The task is to find the biaxial strain in the (001) plane at which the volume per atom of Na2LiCo3O6 (C2/m) reaches 9.56 Å³, within 0.03 Å³. Each run is a PBE calculation in VASP. Runs are available only at the following settings: -3, -1.5, 0, +1.5 and +3 %.

A first calculation at 0 % gives 9.24 Å³. The current value is too low. Since stretching a crystal usually gives it more volume, the next run uses +1.5 %, which gives 9.40 Å³.

From the last two runs, a linear estimate places the target at about +3.0 %. At +3 %, the nearest setting available, the result is 9.55 Å³. The target of 9.56 Å³ is met within the tolerance after three runs.